For Rh (fcc), we vary the share of Rh replaced by Cu and calculate the density with PBE in GPAW 26.7.0 until it meets 9.7 g/cm³, within 0.2 g/cm³. The search is limited to the settings 0, 25, 50, 75 and 100 %.

We start at 50 % and obtain 10.4 g/cm³. Too high, and with only one run the right direction is unclear, so we probe 100 %, which returns 8.7 g/cm³. A linear estimate from the last two runs puts the target near 71 %. We run at 75 %, the closest available setting, and obtain 9.6 g/cm³. The run at 75 % gives 9.6 g/cm³, which meets the target of 9.7 g/cm³. The search takes three runs.